The question here is at which biaxial strain in the (001) plane the in-plane stress of Sc3AlN4 (Cmmm) reaches 3.9 GPa, within 0.7 GPa. Calculations with RPBE in SIESTA 5.4.2 are used to answer it. The available settings are limited to -1.6, -0.8, +0.8 and +1.6 %, and no runs are possible between or beyond them.

The first run, at +1.6 %, gives 6.9 GPa. With the result too high, the choice of the next setting follows from the fact that more stretching needs more tensile stress. Running −0.8 % gives −3.5 GPa. From the last two runs, a linear estimate places the target near +0.91 %. The run at +0.8 %, the nearest available setting, gives 3.6 GPa. That is within the accepted range of the target, so the search finishes here.